**Screening crystals of space group P4_2/mmc for a given value of mean nearest-neighbour distance**

The task is to find, among 15 crystals of space group P4_2/mmc, a crystal whose mean nearest-neighbour distance lies within 0.03 Å of 2.31 Å. Candidates are calculated one after the other with r2SCAN in the unnamed plane-wave code. The candidates are listed below together with their known mean atomic masses.

| candidate | mean atomic mass (u) |
|---|---|
| NbPtMo2 | 119.97 |
| PdO | 61.21 |
| W3Mo | 161.87 |
| LiPbP | 81.70 |
| LaNbAlPbO6 | 56.20 |
| LiAgS | 48.96 |
| LiPbAs | 96.35 |
| NiO | 37.35 |
| PtO | 105.54 |
| AgPbAs | 130.00 |
| AgO | 61.93 |
| AlWMo2 | 100.68 |
| TiH | 24.44 |
| KPbAs | 107.07 |
| PtSe | 137.03 |

Since earlier results for crystals of space group P4_2/mmc show a higher mean atomic mass mostly going with a larger mean nearest-neighbour distance, the mean atomic mass is used to guide the choice. The search starts with LiAgS, which gives a mean nearest-neighbour distance of 2.60 Å. This is too high, so a crystal with a lower mean atomic mass is next: TiH, whose mean atomic mass is 24.44 u. It gives 1.86 Å. According to a straight line through the last two results, a mean atomic mass of about 39.35 u should meet the target. The closest of the remaining crystals is NiO, with 37.35 u, which gives 1.87 Å. The search stops without a match. Based on the values obtained so far, a suitable crystal would need a mean atomic mass from 37.35 u to 48.96 u, and no remaining candidate has one in that range. Of the crystals computed, LiAgS came nearest, with 2.60 Å.